**Finding the pressure that gives SrHfCu2Sb4 (P4mm) a chosen volume per atom**

For SrHfCu2Sb4 (P4mm) we are looking for the pressure that gives a volume per atom of 22.1 Å³, with a tolerance of 0.1 Å³. The calculations use PW91 in VASP. The settings we can run are 0, 2, 4 and 6 GPa, and those are the only ones available to us.

Starting at 0 GPa, we get 23.7 Å³. Here the physics tells us where to go: pressure lowers the volume per atom. Our value is too high, so we step to 4 GPa and get 22.3 Å³. That step went the right way but not far enough, so we go on to 6 GPa. It gives 21.7 Å³. The target lies between the results for 4 GPa and 6 GPa, which are neighbouring settings, but neither result is within the tolerance. The closest is 4 GPa, with 22.3 Å³. A straight line between the two results reaches 22.1 Å³ at about 4.7 GPa.